### Which of the crystals of three elements has the required maximum zone-centre phonon frequency without LO shift

Using PBE in Quantum ESPRESSO, we calculate the maximum zone-centre phonon frequency without LO shift of 14 crystals of three elements one by one until we find a value within 30 cm⁻¹ of 167 cm⁻¹. The mean nearest-neighbour distances of the candidates, known from earlier calculations, are as follows:

| candidate | structure | mean nearest-neighbour distance (Å) |
|---|---|---|
| ZnCdTe2 | P-4m2 | 2.736 |
| InBN2 | P3m1 | 1.712 |
| CaMgF4 | Cmmm | 2.064 |
| Al2GaAs3 | I-4m2 | 2.481 |
| KNbO3 | cubic perovskite | 2.179 |
| CdZnS2 | Pmn2_1 | 2.406 |
| Zr2BC | R-3m | 2.379 |
| RbScF4 | P4/mbm | 2.201 |
| Si5PbC6 | P31m | 1.922 |
| CaAlSi | P-6m2 | 2.708 |
| CaNbO3 | cubic perovskite | 2.178 |
| AlCuRu | half-Heusler | 2.458 |
| Ca3PI3 | Pm-3m | 3.099 |
| CuBiO3 | R-3c | 1.964 |

For crystals of three elements, previous results indicate that the maximum zone-centre phonon frequency without LO shift mostly falls as the mean nearest-neighbour distance rises: a larger mean nearest-neighbour distance tends to mean a lower maximum zone-centre phonon frequency without LO shift. The choice of candidate follows this trend.

1. The calculation for CuBiO3, our first candidate, returns 483 cm⁻¹.
2. Too high. We move to a crystal with a larger mean nearest-neighbour distance, namely CdZnS2 (2.406 Å), which gives 307 cm⁻¹.
3. The last two results, joined by a straight line, indicate a mean nearest-neighbour distance of about 2.758 Å. The next candidate is therefore ZnCdTe2, whose mean nearest-neighbour distance of 2.736 Å is closest, and the calculation gives 164 cm⁻¹.

That result is within the tolerance, so this crystal is the one sought.